To find the biaxial strain in the (0001) plane that brings the in-plane stress of MoTeSe (P-6m2) to -1.76 GPa (within 0.40 GPa), I ran a series of rev-vdW-DF2 calculations with VASP. The settings available are -2, -1, +1 and +2 %. No other values can be run.

Starting at +1 %, the run gives 1.73 GPa. The value so far is too high. Since more stretching needs more tensile stress, the next setting to try is -1 %, and that gives -1.89 GPa. The result is within the tolerance around the target, which ends the search after two runs. For exactly -1.76 GPa, interpolation between the runs gives about -0.93 %.